This section looks for one among 12 crystals of three elements with a maximum zone-centre phonon frequency without LO shift of 160.7 cm⁻¹, within 20.0 cm⁻¹. Candidates are calculated one at a time with MACE-MPA-0 in MACE 0.3.16.

The table below lists the volume per atom of each candidate. These values come from earlier calculations.

| candidate | structure | volume per atom (Å³) |
|---|---|---|
| KCu4O3 | P4/mmm | 13.938 |
| Ta3Al5W2 | P4/mmm | 16.151 |
| IrRuSi4 | R-3m | 15.515 |
| Fe3Mo3Sn2 | Amm2 | 15.571 |
| GeSn2C | R3m | 22.234 |
| Ta2WN3 | P3 | 11.024 |
| LiScO2 | P4_12_12 | 13.317 |
| NiPdGe2 | P2_1/m | 15.148 |
| NbGeO4 | R-3m | 10.632 |
| HfTa2C3 | Immm | 11.534 |
| SnPb2Se3 | P-3m1 | 29.353 |
| Zn3PbS4 | P3m1 | 23.248 |

Earlier work on crystals of three elements gives a rule. A larger volume per atom mostly means a lower maximum zone-centre phonon frequency without LO shift. The search follows this rule.

The first candidate is Ta2WN3. Its maximum zone-centre phonon frequency without LO shift comes out as 478.8 cm⁻¹. This lies above the target. A crystal with a larger volume per atom is tried next: GeSn2C, at 22.234 Å³. The result is 473.6 cm⁻¹. Since this is too high, SnPb2Se3 is chosen next. Its volume per atom, 29.353 Å³, is larger. It gives 161.6 cm⁻¹. That matches the target. No further crystal needs to be checked.